## Searching crystals with the rutile structure for a chosen band gap

Which of 11 crystals with the rutile structure has a band gap of 2.142 eV, within 0.100 eV? We calculate the band gap with WC in FLEUR, one candidate at a time. Before these calculations, the structures had been relaxed with another method, PBE. For every candidate, the mean atomic mass is already known. It is given in the following table.

```
candidate,mean atomic mass (u)
SnO2,50.24
TiO2,26.62
NiF2,32.23
SiO2,20.03
IrO2,74.74
RhO2,44.97
Hf2N,123.66
NbO2,41.63
PbO2,79.73
ZnF2,34.46
MnF2,30.98
```

For crystals with the rutile structure, a higher mean atomic mass has mostly gone together with a smaller band gap in earlier results, and this helps us decide which candidate to try. The first candidate is NiF2, with a band gap of 1.178 eV. That is too low. Moving to a lower mean atomic mass, we take SiO2, whose mean atomic mass is 20.03 u. Its result is 4.999 eV. The linear estimate from the last two results is a mean atomic mass of about 29.15 u. The closest remaining candidate is MnF2, with 30.98 u, and it yields 2.129 eV. This result meets the tolerance, so this crystal is the one we wanted.